**Minimum direct gap of crystals that contain aluminium: selection of a candidate**

Among 13 crystals that contain aluminium, one with a minimum direct gap of 2.5 eV within 0.1 eV is sought. Each candidate is calculated separately using HSE06 in the unnamed code. The crystal structures had been relaxed with r2SCAN before these calculations.

Known values of mean atomic mass for each candidate are given in the table.

| candidate | structure | mean atomic mass (u) |
|---|---|---|
| Al2SiGeO7 | Cm | 24 |
| LaAl2BiO6 | P-3m1 | 50 |
| Sc7AlN8 | Fmm2 | 28 |
| Al2GaInSb4 | P-4m2 | 91 |
| AlIn2SbP2 | P3m1 | 73 |
| Al3GaInP5 | R3m | 42 |
| ScAlO3 | P4/mbm | 24 |
| Al2CuAuS4 | I-4 | 55 |
| Al2Ga2InN5 | Imm2 | 38 |
| AlGa3P4 | Amm2 | 45 |
| AlInAsP | R3m | 62 |
| AlInO3 | R-3c | 38 |
| AlIn7N8 | Cm | 59 |

The choice was guided by earlier results for crystals that contain aluminium, in which a higher mean atomic mass mostly comes with a smaller minimum direct gap.

Al2GaInSb4 is calculated first. Its minimum direct gap is 1.2 eV. Since the value is too low, the next candidate should have a lower mean atomic mass. AlIn2SbP2 (73 u) is chosen and gives 0.9 eV. For AlIn2SbP2, the result moved away from the target despite the rule of thumb. This indicates that mean atomic mass alone is not decisive. Since the value is too low, the next candidate should have a lower mean atomic mass. LaAl2BiO6 (50 u) is chosen and gives 3.8 eV. A straight line through the last two results puts the target at a mean atomic mass of about 60 u. Of the crystals left, AlIn7N8 comes nearest, at 59 u, and gives 1.1 eV. From the last two results, a linear estimate gives roughly 54 u for the mean atomic mass. The candidate left that comes nearest is Al2CuAuS4 (55 u). It gives 2.5 eV. This is the crystal being searched for, and the search ends after five runs.